For Fe7Ni (Im-3m), we look for the biaxial strain in the (111) plane that brings the in-plane stress to -3.467 GPa, to within 0.300 GPa, using CHGNet 0.3.0 calculations in the chgnet package. The available settings are limited to -1.6, -0.8, +0.8 and +1.6 %.

Run one is at +1.6 % and comes out at 3.200 GPa. So far the result is too high, and more stretching needs more tensile stress. That points to +0.8 %, and the run there gives 1.635 GPa.

A linear estimate from the last two runs points to about -1.81 %. The closest setting we can use is -1.6 %, and it gives -3.421 GPa. Close enough to -3.467 GPa, so no further runs are needed.

All of the runs above appear in the following table, in order of execution.

| strain (%) | in-plane stress (GPa) |
|---|---|
| 1.6 | 3.200 |
| 0.8 | 1.635 |
| -1.6 | -3.421 |